# Pressure as a control on the lattice parameter c of SrTi2PbO6 (I-42m)

The task is to find the pressure at which the lattice parameter c of SrTi2PbO6 (I-42m) reaches 7.94 Å, within 0.01 Å, using MACE-MPA-0 calculations in MACE. Runs are possible at 0, 4, 8, 12 and 16 GPa only, so the answer has to be one of these settings.

Starting at 8 GPa, the calculation gives 7.83 Å. So far the result is too low, and because pressure usually shortens the lattice parameters, the search moves to 4 GPa. There the calculation gives 7.88 Å. Linear estimation from the last two runs gives about -0.8 GPa. At 0 GPa, the closest setting available, the result is 7.94 Å. Here the target of 7.94 Å is met within the tolerance, after three runs in total.